Which of 10 crystals of space group C2/m has a density of 4.4 g/cm³, within 0.3 g/cm³? The density is calculated with PBE in the unnamed plane-wave code, one candidate at a time.

The candidates and their known mean atomic masses:

```
candidate  mean atomic mass (u)
Ti3GeO8                   28.69
Sr4NbSbS8                 58.69
Ti2SiGe                   49.11
CsYZn8                    74.49
SiGe3                     61.49
NiPtRu2                  113.98
AlIn6                    102.27
Fe3NiPt2                 102.73
CsYAg8                   108.48
In3AuSn4                 127.03
```

For crystals of space group C2/m, earlier results link a higher mean atomic mass to a higher density in most cases. Candidates are chosen with this in mind. For CsYZn8, the first candidate, the density is 4.9 g/cm³. The result exceeds the target. Next comes SiGe3, whose mean atomic mass is lower at 61.49 u. Result: 4.5 g/cm³. The search ends with this crystal.